Goal: the pressure that brings the band gap of SeCO (R3m) to 4.0 eV, within 0.1 eV. Each run is a calculation with rSCAN in GPAW. These calculations start from structures relaxed earlier with HSE06+D3. The setup allows runs at 0, 1, 2 and 4 GPa, with no settings in between or beyond these.

The run at 0 GPa comes out at 4.5 eV.

The starting point was the extreme setting, and the value it produced was too high. Because no setting lies further out, the remaining candidates are all on one side. Running 2 GPa gives 4.0 eV. That is close enough to the target of 4.0 eV, and the search stops after two runs.